The question is at which pressure the lattice parameter c of Zr3HfO8 (C2/m) reaches 6.13 Å, within 0.01 Å. We answer it with LDA calculations in GPAW. Only 0, 4, 8 and 16 GPa are possible settings for a run here.

The first calculation is at 4 GPa, and it gives 6.10 Å. So far the result is too low. The physics helps here: pressure usually shortens the lattice parameters. Following that, we run 0 GPa and obtain 6.13 Å. The search ends at 0 GPa with 6.13 Å, after two runs.